I wanted to find out which of 12 crystals of space group R3m had a band gap of 0.81 eV, within 0.10 eV. The candidates were calculated one at a time with r2SCAN+D4 in VASP.

Earlier calculations had given the volume per atom for each candidate, as shown in the following table.

| candidate | volume per atom (Å³) |
|---|---|
| ZnCdSeS | 23.78 |
| Al2Ga3As5 | 22.56 |
| InBiSe3 | 27.44 |
| InBiS3 | 24.37 |
| InBiTe3 | 33.55 |
| B12AsP | 8.90 |
| BiSbSe3 | 28.27 |
| BiSbTe3 | 34.15 |
| CdHgSeS | 27.19 |
| InSbSe3 | 26.50 |
| GaTe | 30.64 |
| Al2Ga3N5 | 10.92 |

Earlier results showed a trend for crystals of space group R3m: those with a larger volume per atom mostly had a smaller band gap. This guided which candidate was tried.

1. The first candidate was B12AsP, with a calculated band gap of 2.78 eV.
2. The value was too high. The next candidate therefore had a larger volume per atom: InSbSe3, with 26.50 Å³, which gave 0.68 eV.
3. A linear estimate based on the last two results gave a volume per atom of about 25.41 Å³. The closest remaining candidate, InBiS3 at 24.37 Å³, gave 1.51 eV.

The search was stopped because no untried candidate had a volume per atom between 24.37 Å³ and 26.50 Å³, which was the range where the results and the search rule placed the wanted crystal. The nearest value found was 0.68 eV, for InSbSe3.